Which of 12 crystals that contain zirconium has a formation energy of -1.703 eV/atom, within 0.100 eV/atom? Candidates are calculated one by one, using PBE in VASP 6.6.1.

The table below lists the mean nearest-neighbour distance of every candidate, as obtained in earlier calculations.

<table>
<tr><th>candidate</th><th>structure</th><th>mean nearest-neighbour distance (Å)</th></tr>
<tr><td>Zr7HfSi8</td><td>C2</td><td>2.5933</td></tr>
<tr><td>Zr4CoAg</td><td>I422</td><td>2.7816</td></tr>
<tr><td>ZrSn2Pb3O9</td><td>Pmm2</td><td>2.1537</td></tr>
<tr><td>MgZrO3</td><td>R3c</td><td>2.0508</td></tr>
<tr><td>ZrW2C3</td><td>P-3m1</td><td>2.2119</td></tr>
<tr><td>ZrHfPb2S6</td><td>Pmm2</td><td>2.5237</td></tr>
<tr><td>NaZr2BiO6</td><td>Fm-3m</td><td>2.2434</td></tr>
<tr><td>Zr3TiN4</td><td>P4/mmm</td><td>2.2083</td></tr>
<tr><td>ZrTaC2</td><td>Fd-3m</td><td>2.2724</td></tr>
<tr><td>ZrHf5C5N</td><td>Cm</td><td>2.3029</td></tr>
<tr><td>Mg2ZrTiO6</td><td>Amm2</td><td>1.9298</td></tr>
<tr><td>ZrTiN2</td><td>R3m</td><td>2.0327</td></tr>
</table>

Past results for crystals that contain zirconium suggest that a larger mean nearest-neighbour distance mostly means a higher formation energy, and this is used to guide the search.

Starting with Zr7HfSi8, the formation energy comes out at -0.928 eV/atom.

The value exceeds the target. We therefore moved to ZrHf5C5N, whose mean nearest-neighbour distance is smaller at 2.3029 Å, and obtained -1.162 eV/atom.

Since the value is too high, the search moves to a smaller mean nearest-neighbour distance and takes ZrSn2Pb3O9 (2.1537 Å), which yields -1.751 eV/atom.

This crystal fits the target, and the search stops here.